## Finding the biaxial strain in the (001) plane that gives SrCaTi2O6 (I-42m) the required mean nearest-neighbour distance

Target: a mean nearest-neighbour distance of 2.0913 Å for SrCaTi2O6 (I-42m), within 0.0010 Å. Setting varied: biaxial strain in the (001) plane. Method: MACE-MPA-0 in MACE 0.3.16. Keep in mind that the calculations are available at -1.6, -0.8, 0, +0.8 and +1.6 % and at no other settings.

At 0 %, the result is 2.0853 Å. The current value is too low, and stretching a crystal usually moves its atoms apart. This points to +0.8 % as the next setting. The run gives 2.0882 Å.

Drawing a straight line through the last two results, the target falls at about +1.66 %. The nearest setting we can use is +1.6 %. It gives 2.0913 Å. That meets the target within the tolerance, which ends the search after three runs.